# A search over share of Ga replaced by Al for the wanted lattice parameter a of GaP (zinc blende)

Take GaP (zinc blende). We change its share of Ga replaced by Al until the lattice parameter a is 5.479 Å, within 0.001 Å. The calculations are MS2, done in GPAW. The catch is that runs exist for 0, 25, 50, 75 and 100 % and for nothing in between.

At 50 %, the first run gives 5.484 Å. Too high. With only one point, the direction is unclear. A second run at 100 % gives 5.475 Å.

Draw a straight line through the last two runs. It hits the target at about 78 %. The nearest setting we can use is 75 %, and it gives 5.479 Å. That is close enough to the target. The search took three runs.